Finding a wanted bulk modulus among crystals of space group Imm2

Which of 11 crystals of space group Imm2 has a bulk modulus of 56 GPa, to within 1 GPa? We calculate the bulk modulus one candidate at a time with GFN1-xTB in tblite. The table below lists the mean nearest-neighbour distance of each candidate, taken from earlier calculations.

```
candidate   mean nearest-neighbour distance (Å)
Ga5SbAs4                                  2.510
Ga3In2AsP4                                2.473
Al2Ga2InP5                                2.423
Al5AsP4                                   2.392
B5As3N2                                   1.755
Ga3AsP2                                   2.448
Al4GaP5                                   2.404
Al5As2P3                                  2.387
Ga4InAs5                                  2.483
In5AsP4                                   2.586
Ga5AsP4                                   2.444
```

Among crystals of space group Imm2, a larger mean nearest-neighbour distance has in earlier results mostly gone with a lower bulk modulus, and we use this to pick the next candidate.

1. For Al2Ga2InP5, the first candidate, the bulk modulus is 71 GPa.
2. Since the value is too high, we move to Ga5SbAs4, which has a larger mean nearest-neighbour distance (2.510 Å). The result is 56 GPa.

This crystal is the one we were looking for.